**Screening crystals of the Cu3Au type that contain ruthenium by lattice parameter a**

Using PET-OMat-S in UPET 0.3.1, we work through 13 crystals of the Cu3Au type that contain ruthenium, one at a time, in search of a lattice parameter a of 3.7760 Å within 0.0100 Å.

Each candidate comes with a known mean atomic mass, collected in the table below.

\begin{tabular}{lr}
\hline
candidate & mean atomic mass (u) \\
\hline
PtRu3 & 124.6 \\
Ru3Ge & 94.0 \\
PdRu3 & 102.4 \\
HfRu3 & 120.4 \\
Ru3Mo & 99.8 \\
GdRu3 & 115.1 \\
RhRu3 & 101.5 \\
CoRu3 & 90.5 \\
RuW3 & 163.1 \\
Ni3Ru & 69.3 \\
Pt3Ru & 171.6 \\
CuRu3 & 91.7 \\
ZrRu3 & 98.6 \\
\hline
\end{tabular}

Earlier results establish a rule that holds for crystals of the Cu3Au type that contain ruthenium: the mean atomic mass and the lattice parameter a mostly rise together. This rule steers the search.

1. We begin with RhRu3, which gives 3.8111 Å.
2. The value exceeds the target, so we move to Ru3Ge, whose mean atomic mass of 94.0 u is lower. It gives 3.8428 Å.
3. The result for Ru3Ge goes against the rule of thumb and away from the target, showing that the mean atomic mass does not settle the question alone. To bring the result down, we take a crystal with a lower mean atomic mass, namely CoRu3 at 90.5 u. Its result is 3.7314 Å.
4. This is too low, so we turn to a crystal with a higher mean atomic mass: CuRu3, with 91.7 u, which gives 3.7788 Å.

With this value within the tolerance, the search has found its crystal after four runs.